Question: which of these 11 films that contain indium reaches a surface energy of 1.7 J/m², within 0.1 J/m²? We answer it with PBEsol in the unnamed code, one candidate per run. Earlier calculations provide one more number per candidate, the mean nearest-neighbour distance. See the table.

| candidate | crystal structure | film | mean nearest-neighbour distance (Å) |
|---|---|---|---|
| In2CuAgS4(100) | I-4 | 5.6 Å | 2.29 |
| AlGaIn2As3P(010) | Cm | 10.3 Å | 2.44 |
| Al3In2Sb5(11-20) | R3m | 4.5 Å | 2.66 |
| InS(010) | Pnnm | 5.3 Å | 2.64 |
| GaIn2As3(11-20) | P3m1 | 8.4 Å | 2.53 |
| AlIn4Sb2P3(11-20) | R3m | 6.4 Å | 2.54 |
| GaInTe5(100) | I-4 | 15.9 Å | 2.70 |
| LaInO(100) | P4/nmm | 8.1 Å | 2.52 |
| GaInO3(10-11) | R-3 | 8.6 Å | 1.92 |
| In3SbTe2(100) | Immm | 4.3 Å | 2.88 |
| Al3InSb3As(11-20) | R3m | 4.3 Å | 2.66 |

Among films that contain indium, the surface energy is mostly lower where the mean nearest-neighbour distance is larger. This is known from earlier results. We choose candidates with it in mind.

Candidate 1 is GaInTe5(100). We get a surface energy of 0.2 J/m².

The result is too low, so we go to a smaller mean nearest-neighbour distance. The next candidate is GaInO3(10-11) (mean nearest-neighbour distance 1.92 Å). We get 1.7 J/m².

This value is close enough to 1.7 J/m². We have found our crystal.